### Searching crystals of space group I4/mmm that contain oxygen for a target shear modulus

Among 8 crystals of space group I4/mmm that contain oxygen, which reaches a shear modulus of 22 GPa to within 2 GPa? Calculations with SIESTA at the PBE level, one crystal at a time, decide it.

From earlier calculations, the candidates have the following mean nearest-neighbour distances:

```
candidate  mean nearest-neighbour distance (Å)
MgZn2CdO4                               2.1617
KNa5Au2O2                               2.5406
Mg3Cu2O5                                2.1156
CaSc2CO2                                2.2393
Sr4As2O                                 2.7600
K5NaAu2O2                               2.7395
BaO2                                    1.9200
Sr4Sb2O                                 2.8689
```

For crystals of space group I4/mmm that contain oxygen, earlier results mostly pair a larger mean nearest-neighbour distance with a lower shear modulus, and this guides the search.

We start with CaSc2CO2, which gives 45 GPa. Too high. Next is KNa5Au2O2, with the larger mean nearest-neighbour distance of 2.5406 Å, giving 22 GPa. That is within tolerance. This crystal is the one looked for, and the search ends.